Finding the thickness of a film with (100) faces that gives ZrCo2Si2 (I4/mmm) a chosen surface energy

The task is to find the thickness of a film with (100) faces at which ZrCo2Si2 (I4/mmm) has a surface energy of 2.416 J/m², within 0.002 J/m², using PET-OMat-S in UPET 0.3.1. Calculations are available only at 3.7, 5.6, 7.4 and 9.3 Å.

The first run, at 7.4 Å, gives 2.420 J/m². The value is too high. With one run the direction is unknown, so a second is made at 3.7 Å, giving 2.267 J/m². Between 3.7 Å and 7.4 Å the target must be crossed, so 5.6 Å comes next. It gives 2.416 J/m². The search therefore ends, since the result is within the tolerance.